# Crystals of space group P3m1: selection by density

Among 11 crystals of space group P3m1, we look for one with a density of 5.292 g/cm³ ± 0.100 g/cm³. Candidates are calculated one by one with PBE in the unnamed code. The mean atomic mass of each candidate is already known:

| candidate | mean atomic mass (u) |
|---|---|
| Al3BiO3 | 48.27 |
| HfTeSe5 | 100.14 |
| ScAl3As4 | 53.20 |
| KBr | 59.50 |
| Ga3Sb2As | 87.94 |
| Sn2H3Br | 53.39 |
| ZnTl2O2 | 101.23 |
| MgCd2S3 | 57.55 |
| Zn2CdSe3 | 80.01 |
| ZnBe2Te3 | 77.70 |
| CdHg3S4 | 105.30 |

For crystals of space group P3m1, a higher mean atomic mass has mostly gone with a higher density in earlier results, and the choice follows this. Starting with HfTeSe5, the calculation gives 5.835 g/cm³. To lower the result, the next crystal has a lower mean atomic mass: Ga3Sb2As, 87.94 u, giving 5.228 g/cm³. This matches the target of 5.292 g/cm³, so this crystal is the one sought. The search ends after two runs.